# Finding the isotropic strain that gives WSi2 (I4/mmm) a chosen pressure

The question here is at which isotropic strain the pressure of WSi2 (I4/mmm) reaches -11.6 GPa, to within 2.0 GPa. We answer it with PBE calculations in the unnamed plane-wave code. The calculations can only be run at the following settings: -5.62, -1.42, +1.31 and +2.24 %.

The first run, at -1.42 %, gives 10.3 GPa. The result so far is too high. Since compressing the lattice raises the pressure, the next setting should lie on the side that corrects this, so we ran +2.24 %, which gave -12.5 GPa. The value is within the tolerance, which completes the search after two runs.